**Finding the strain along [0001] under uniaxial stress that gives AlGa4InN6 (P3m1) a target volume per atom**

The question addressed here is what strain along [0001] under uniaxial stress gives AlGa4InN6 (P3m1) a volume per atom of 11.738 Å³, to within 0.010 Å³. Each step is a calculation with PET-MAD-S 1.6, carried out in UPET. The available settings are limited to -3, -2, -1 and 0 %.

The search begins at -3 %, which yields 11.675 Å³. It is known that stretching a crystal usually gives it more volume. As the value at this point was too low, -1 % was chosen next and returned 11.804 Å³. From a linear estimate the target should lie at roughly -2.0 %. The run is made at -2 %, the closest available setting, and returns 11.738 Å³. This meets the target within the tolerance, and the search finished after three runs.